Calculations with PBE in VASP 6.6.1 are used to identify the strain along [0001] under uniaxial stress that brings the mean nearest-neighbour distance of K2LiOs2O6 (R-3) to 2.159 Å, within 0.001 Å. Results can be obtained at -2.4, -1.6, -0.8 and 0 %, and at no other settings.

At 0 %, the first run produces a value of 2.164 Å.

It is known that stretching a crystal usually moves its atoms apart. As the value at this stage is too high, the search proceeds to −1.6 %, which gives 2.159 Å.

The result is therefore close enough to the target of 2.159 Å, and the search ends after two runs.